**Search for the strain along [1-100] under uniaxial stress at which In6Sb2P3N (P3m1) reaches a given mean nearest-neighbour distance**

The search looks for the strain along [1-100] under uniaxial stress that brings the mean nearest-neighbour distance of In6Sb2P3N (P3m1) to 2.535 Å within 0.001 Å, using PET-OMat-S calculations in UPET 0.3.1. Only the settings -2.4, -1.6, -0.8 and 0 % are available for runs.

Run 1 at 0 %: 2.544 Å. With the value too high, the search moves toward −0.8 % because stretching a crystal usually moves its atoms apart. That run gives 2.539 Å.

A straight line through the last two runs reaches the target at about −1.44 %. The nearest available setting, −1.6 %, gives 2.535 Å. The tolerance is met, which completes the search after three runs.